At which biaxial strain in the (0001) plane does the density of GaCuO2 (P6_3/mmc) come to 6.078 g/cm³, within 0.020 g/cm³? Calculations with PBE in the unnamed plane-wave code answer this. Runs are possible at -1, 0, +1 and +2 % and at no other setting.

Starting at 0 %, the calculation gives 6.032 g/cm³.

The value so far is too low. Since stretching a crystal usually lowers its density, the next run moves to −1 %, which gives 6.129 g/cm³.

No available setting meets the tolerance. The target of 6.078 g/cm³ lies between the results for the neighbouring settings −1 % and 0 %, but neither result is close enough. The nearer one is 0 %, at 6.032 g/cm³. A straight line between the two results reaches 6.078 g/cm³ at about −0.5 %.